On the ionisation energy of films that contain aluminium and the search for a target value

Among 8 films that contain aluminium, we seek one with an ionisation energy of 5.7 eV within 0.1 eV. The ionisation energy is calculated for one candidate at a time with PBE in ABINIT. Prior to these calculations, all structures had been relaxed using PBEsol.

For each candidate, the band gap has been determined in earlier calculations. These values are collected below.

| candidate | crystal structure | film | band gap (eV) |
|---|---|---|---|
| AlGa2P3(11-20) | P3m1 | 5.8 Å | 0.4 |
| AlN(110) | zinc blende | 13.9 Å | 2.7 |
| Al3InO6(0001) | – | 9 Å, In at the surface | 2.1 |
| Al2Si2O7(001) | C2/c | 4.4 Å | 3.8 |
| AlH3(010) | Pnnm | 3.7 Å | 3.2 |
| Sc5AlN6(10-10) | P31m | 5.4 Å | 0.9 |
| Al2O3(0001) | – | 9 Å, Al at the surface | 4.9 |
| AlP(110) | zinc blende | 9.7 Å | 1.0 |

As earlier results for films that contain aluminium show, candidates whose band gap is larger usually have an ionisation energy that is higher as well. The search is steered by this trend.

The search starts with Al2Si2O7(001), which gives 6.3 eV.

With the result too high, AlH3(010) is selected for its smaller band gap (3.2 eV). Its calculated value is 6.2 eV.

The value lies above the target. The next candidate, AlN(110), has a smaller band gap of 2.7 eV and gives 5.6 eV.

This crystal is therefore the one sought, and the search ends after three runs.